The search is among 14 crystals of four elements. The target is a maximum zone-centre phonon frequency without LO shift of 528 cm⁻¹, within 20 cm⁻¹. Calculations are made singly, with SevenNet-0 in SevenNet.

For each candidate, mean nearest-neighbour distance has already been calculated. The results are given in the table.

```
candidate   structure  mean nearest-neighbour distance (Å)
EuScMn4P4        P2/m                                 2.37
Sr2ScS3F         I4mm                                 2.45
Sr2TiPbO6       Fm-3m                                 2.17
BaCaRu2O6       I-42m                                 2.13
ZrTaVN3           P-6                                 2.14
Sc2HfPbO6      P4/mmm                                 2.15
HfGeSn2O8          Cm                                 1.99
Sc2InBN4           Cm                                 1.78
ZrTi2PbO6      P4/mmm                                 2.09
Sr2TiNbO6        I4/m                                 2.13
MnFeCoPt         Pmmm                                 2.58
Mg4HfTiO8      P222_1                                 1.99
RuGePb2O6        I4/m                                 2.08
La2FeMoSn2      P-4m2                                 2.89
```

Earlier results are available for crystals of four elements. They show that those with a larger mean nearest-neighbour distance mostly have a lower maximum zone-centre phonon frequency without LO shift, and the candidates are chosen accordingly.

A first calculation is made for Mg4HfTiO8. It gives 683 cm⁻¹. This is too high. So a crystal with a larger mean nearest-neighbour distance is taken next: BaCaRu2O6, with 2.13 Å. It gives 516 cm⁻¹. The search ends with BaCaRu2O6. Its result, 516 cm⁻¹, meets the target of 528 cm⁻¹. The total is two runs.